We determine the biaxial strain in the (001) plane at which the density of PtW3 (Pm-3n) reaches 19.674 g/cm³ within 0.040 g/cm³, using r2SCAN calculations in VASP. The accessible settings are limited to -1, 0, +1 and +2 %.

Initially, at +1 %, the value is 19.390 g/cm³.

At this stage the result is too low. It is known that stretching a crystal usually lowers its density. The search therefore moves to 0 %, which yields 19.672 g/cm³.

Since this matches the target of 19.674 g/cm³ within the tolerance, no further runs are needed.